The aim of this series is to determine at which biaxial strain in the (010) plane the strain normal to the plane of VW2MoSi8 (P2/m) reaches 0.52 %, within 0.06 %. Calculations with PET-MAD-S 1.6 in UPET are used to answer this. Runs are possible at -2, -1, +1 and +2 % and at no other settings.

The initial run was made at -1 % and produced 0.30 %. Because a crystal that is stretched in a plane usually gets thinner across it, a value that is too low indicates which side of the range to pursue. The run at -2 % was chosen on that basis and yields 0.54 %. The tolerance is met, and the search is accordingly closed.